# Search for a chosen minimum direct gap among crystals that contain magnesium

A minimum direct gap of 2.68 eV, within 0.10 eV, is sought among 10 crystals that contain magnesium. Candidates are calculated one after another with HSE06 in VASP. The crystal structures had been relaxed with PBEsol before these calculations. The table below gives the known mean atomic mass of every candidate.

\begin{tabular}{lrr}
\hline
candidate & structure & mean atomic mass (u) \\
\hline
SrMg2Bi2 & P-3m1 & 110.8 \\
Mg2Si & antifluorite & 25.6 \\
MgCd4Se4S & Imm2 & 82.2 \\
MgCdSeS & Pmm2 & 61.9 \\
CaMg2As2 & P-3m1 & 47.7 \\
Mg2TiO4 & Imma & 22.9 \\
MgGeO3 & C2/m & 29.0 \\
Mg2PCl & R3m & 28.8 \\
Mg5TeS4 & R3m & 37.7 \\
MgS & zinc blende & 28.2 \\
\hline
\end{tabular}

Among crystals that contain magnesium, a higher mean atomic mass mostly goes with a smaller minimum direct gap, according to earlier results. The search made use of this.

The search begins with MgS, which gives 4.57 eV.

The result is too high. The next crystal, MgCdSeS, has a higher mean atomic mass of 61.9 u. It yields 2.71 eV.

The crystal meets the condition. The search took two runs.